Selecting a crystal from crystals that contain magnesium by its band gap

We search 11 crystals that contain magnesium for a crystal with a band gap of 4.9 eV, accepting deviations up to 0.1 eV. Each candidate is calculated separately with PBEsol in Quantum ESPRESSO. The table below gives, for each candidate, the formation energy obtained in earlier calculations.

| candidate | structure | formation energy (eV/atom) |
|---|---|---|
| MgBe7C4 | P-43m | −0.035 |
| MgCdSe2 | R-3m | −0.843 |
| Mg3CdI2N2 | Cmm2 | −0.577 |
| Ba3MgS4 | Pm-3m | −1.769 |
| Mg2Zn2CdO5 | Cm | −1.840 |
| Mg2SiS4 | spinel | −1.057 |
| RbYMg4As4 | P2/m | −0.764 |
| Na2MgCl4 | Pbam | −1.886 |
| MgCdAg2 | Heusler | −0.187 |
| MgHg4Te2Se3 | R3m | −0.328 |
| Mg5PbSe3S3 | Cm | −1.127 |

Among crystals that contain magnesium, a higher formation energy has in earlier results mostly gone together with a smaller band gap. The search uses this to decide which candidate to try.

1. We begin with Mg3CdI2N2, and the calculation gives 1.0 eV.
2. To raise the value toward the target, a crystal with a lower formation energy is chosen next: Na2MgCl4, at −1.886 eV/atom, which gives 4.9 eV.

The calculation for Na2MgCl4 gives 4.9 eV, which is within the tolerance, so the search is complete after two runs.